Which of the crystals that contain hafnium has the wanted volume per atom?

We looked for a crystal among 9 crystals that contain hafnium whose volume per atom is 10.4 Å³, with a tolerance of 0.3 Å³. Each candidate was calculated in turn with PBE in GPAW.

The known mean atomic mass values of the candidates are these:

```
candidate    structure  mean atomic mass (u)
HfSi3O8           P2/m                 32.56
Hf3Zn             Pmm2                150.21
HfTiMoN3          P3m1                 60.72
Hf5NbN6           C2/m                 89.12
HfSi2GeN4O2         P1                 39.53
HfCrGa4           Pmmm                 84.90
SrHfO3          P4/mbm                 62.82
ZrHf2NbO8         Pmm2                 55.76
HfTi3N4         P4/mmm                 47.26
```

Among crystals that contain hafnium, earlier results show that a larger volume per atom is mostly found where the mean atomic mass is higher. This guided our choice.

1. The first candidate is Hf3Zn, and its volume per atom comes out as 20.7 Å³.
2. This is too high, so next we tried a crystal with a lower mean atomic mass: ZrHf2NbO8, whose mean atomic mass is 55.76 u. It gives 11.2 Å³.
3. A straight line through the last two results puts the target at a mean atomic mass of about 47.81 u. Of the candidates left, HfTi3N4 comes nearest (47.26 u), and it gives 10.3 Å³.

This crystal fits the target of 10.4 Å³, and the search ends after three runs.